Among 13 crystals of space group R3m, I look for one with a minimum optical phonon frequency of 38.7 cm⁻¹, within 2.0 cm⁻¹, calculating one candidate at a time with SevenNet-0 in SevenNet. Here is the bulk modulus for each candidate, as known from earlier calculations.

| candidate | bulk modulus (GPa) |
|---|---|
| HfTaVC2 | 237.6 |
| Hf4TiCN4 | 264.0 |
| Al2In2BiAs3 | 46.7 |
| CaPt3PbO8 | 116.8 |
| Ti5Pt5Si2Ge3 | 148.2 |
| MgZrNi2Sb2 | 102.3 |
| Al2Ga5SbAs6 | 55.1 |
| Al2Ga5Sb4As3 | 46.9 |
| AlGaSbAs | 49.1 |
| ScZnAlO4 | 166.3 |
| Al2CuAg | 107.3 |
| Zr2SnPbO6 | 102.2 |
| ZrHf2NbO8 | 235.2 |

For crystals of space group R3m, earlier results show the bulk modulus and the minimum optical phonon frequency mostly rising together. I use this to pick the next candidate.

1. The first candidate is Al2Ga5Sb4As3, with a minimum optical phonon frequency of 24.4 cm⁻¹.
2. The value is too low. Next is MgZrNi2Sb2, with a higher bulk modulus of 102.3 GPa, and it gives 80.1 cm⁻¹.
3. Going by a straight line through the last two results, the target lies near a bulk modulus of 61.1 GPa. The closest remaining candidate is Al2Ga5SbAs6, at 55.1 GPa, which gives 25.8 cm⁻¹.
4. Since the result lies below the target, I pick Zr2SnPbO6, whose bulk modulus is higher at 102.2 GPa. It gives 39.6 cm⁻¹.

This lies within the tolerance, so the search ends with this crystal after four runs.